Which of 9 crystals of three elements has an elastic constant C33 of 155.1 GPa, to within 10.0 GPa? Each candidate is calculated in turn with PBE in VASP 6.6.1.

Previously calculated values of the volume per atom are as follows for each candidate.

| candidate | structure | volume per atom (Å³) |
|---|---|---|
| YScN2 | P4/nmm | 13.2 |
| YGaP2 | P3m1 | 26.1 |
| InCuTe2 | P3m1 | 31.3 |
| Cd3Te2S | I-4m2 | 32.6 |
| SrMg2P2 | P-3m1 | 23.4 |
| Sc2AlN3 | I4/mmm | 10.7 |
| Al5AsP4 | I-4 | 21.4 |
| TiAl2Ag | P4/mmm | 16.3 |
| Mg4ZnO5 | I4/m | 9.7 |

Earlier results for crystals of three elements show that those with a larger volume per atom mostly have a lower elastic constant C33, which guides the choice of candidate.

InCuTe2 is tried first and gives 82.1 GPa. This is too low, so a crystal with a smaller volume per atom is tried next: YGaP2, whose volume per atom is 26.1 Å³. It gives 108.0 GPa. A linear estimate from the last two results points to a volume per atom of roughly 16.6 Å³. The closest remaining candidate is TiAl2Ag, at 16.3 Å³, which gives 149.9 GPa. That matches the target of 155.1 GPa, and the search stops after three runs.